Using VASP with PBE, runs for Al8In2Sb5P5 (Cm) at different values of strain along [010] under uniaxial stress are made until the effective electron mass comes within 0.004 mₑ of 0.138 mₑ. Only 0, +1.5, +3 and +4.5 % are available as settings for the runs.

A first run is made at 0 % and gives 0.131 mₑ. With the starting run at the edge of the range and its value too low, all remaining candidates lie on one side. Result for +3 %: 0.192 mₑ. The target lies between the results at 0 % and +3 %, so the next run is at +1.5 %, between the two. It gives 0.140 mₑ. Close enough to 0.138 mₑ. Done after three runs.

For reference, here are the runs above in the sequence they were carried out.

| strain (%) | electron mass (mₑ) |
|---|---|
| 0 | 0.131 |
| 3 | 0.192 |
| 1.5 | 0.140 |